## Finding the share of Br replaced by I that gives CsTlBr3 (cubic perovskite) the wanted formation energy

The question here is at which share of Br replaced by I the formation energy of CsTlBr3 (cubic perovskite) reaches -1.24 eV/atom, within 0.02 eV/atom. I answer it with calculations using MACE-MPA-0 in MACE. The calculations can be set up at 0, 33.3, 66.7 and 100 %, and at no other settings.

At 0 % the result is -1.27 eV/atom. Only one direction is open now. The first run used the setting at the edge of the range and fell short, so the next run uses 33.3 %. Its result is -1.19 eV/atom. The target of -1.24 eV/atom sits between the results for 0 % and 33.3 %, two neighbouring settings, and neither result is close enough. So the search stops here without a match. The closest run is 0 %, which gives -1.27 eV/atom. A straight line between the two results would cross the target at about 12 %.